The aim is to find which of 9 films with (0001) faces has a surface energy of 1.79 J/m², within 0.09 J/m². The surface energy is calculated with PET-OMat-S in UPET 0.3.1, one candidate at a time.

Earlier calculations provide the mean nearest-neighbour distance for every candidate. These values are collected in the following table.

```
candidate     crystal structure    film  mean nearest-neighbour distance (Å)
MgCd3(0001)            P6_3/mmc   5.1 Å                               3.0872
Zr3CN(0001)                 R-3  15.8 Å                               2.2308
Mg3Sn(0001)            P6_3/mmc   7.8 Å                               3.1467
Ti3N2(0001)                R-3c   9.5 Å                               2.0160
Ce2O3(0001)               P-3m1   5.9 Å                               2.3832
Cu2Sn3(0001)           P6_3/mmc  18.8 Å                               2.6668
TaCo3(0001)                R-3m   4.1 Å                               2.4710
Ag3Au(0001)            P6_3/mmc   4.8 Å                               2.9292
TiW4(0001)                 R-3m   4.6 Å                               2.5050
```

Previous work on films with (0001) faces indicates that a larger mean nearest-neighbour distance usually accompanies a lower surface energy. This relation helps decide which candidate to try next.

The first calculation, for Mg3Sn(0001), yields a surface energy of 0.49 J/m².

The result lies below the target, so the next choice is Cu2Sn3(0001), with a smaller mean nearest-neighbour distance of 2.6668 Å. This gives 0.60 J/m².

Since the last result is too low, Zr3CN(0001) is chosen next for its smaller mean nearest-neighbour distance of 2.2308 Å. The calculation gives 2.62 J/m².

Joining the last two results with a straight line points to a mean nearest-neighbour distance of about 2.4099 Å. Among those still untried, Ce2O3(0001) (2.3832 Å) is nearest, and its result is 0.62 J/m².

After four runs, the search ends without a match. The results so far, taken together with the rule that guided the search, indicate that the wanted crystal should have a mean nearest-neighbour distance between 2.2308 Å and 2.3832 Å. None of the untried candidates falls in that range, however. The closest result was that of Zr3CN(0001), at 2.62 J/m².